At which pressure does the band gap of AlSb (zinc blende) reach 0.92 eV, within 0.01 eV? Calculations with PBEsol in Quantum ESPRESSO are used to find it. The available settings are 0, 2, 4 and 8 GPa, and runs at any other setting are not possible.

At 0 GPa, the result is 1.14 eV.

Because the first run sat at the edge of the range and its value was too high, the search can only move in one direction. 2 GPa is next and yields 1.08 eV.

The last two results, joined by a straight line, reach the target at about 7.3 GPa. At 8 GPa, the nearest available setting, the result is 0.92 eV.

This matches the target within tolerance. Three runs in total.

The runs are summarized below in the order in which they were performed.

```json
[
  {"pressure (GPa)": 0, "band gap (eV)": 1.14},
  {"pressure (GPa)": 2, "band gap (eV)": 1.08},
  {"pressure (GPa)": 8, "band gap (eV)": 0.92}
]
```